The target is a work function of 4.371 eV, within 0.060 eV. The candidates are 11 films with (111) faces. They are calculated one after the other with PBEsol in VASP 6.6.1. The table lists the mean nearest-neighbour distance of each candidate from earlier calculations.

```
candidate       crystal structure                     film  mean nearest-neighbour distance (Å)
Ti2Al3Pt3(111)                  –   9 Å, Pt at the surface                                 2.62
ScPd3(111)             Cu3Au type                    9.1 Å                                 2.72
InPt3(111)             Cu3Au type                    6.9 Å                                 2.78
LiZnPt6(111)                    –   9 Å, Li at the surface                                 2.69
In(111)                       bcc                    6.4 Å                                 3.15
Sc9Al2In(111)                   –   8 Å, Al at the surface                                 3.07
Pt(111)                         –  14 Å, Pt at the surface                                 2.76
Al3Ag(111)             Cu3Au type                    4.7 Å                                 2.85
La3Y3Mg2(111)                   –   12 Å, Y at the surface                                 3.37
Al3Rh(111)             Cu3Au type                   17.7 Å                                 2.63
Co3Pt2(111)                     –  10 Å, Pt at the surface                                 2.44
```

We rely on a trend seen in films with (111) faces. There, the work function is mostly smaller when the mean nearest-neighbour distance is larger. The trend applies only to films with (111) faces. The first candidate is LiZnPt6(111). Its work function comes out at 5.036 eV. Above target. We move to a larger mean nearest-neighbour distance and calculate Al3Ag(111), at 2.85 Å. This gives 4.314 eV. Its result meets the target of 4.371 eV. This crystal is the answer.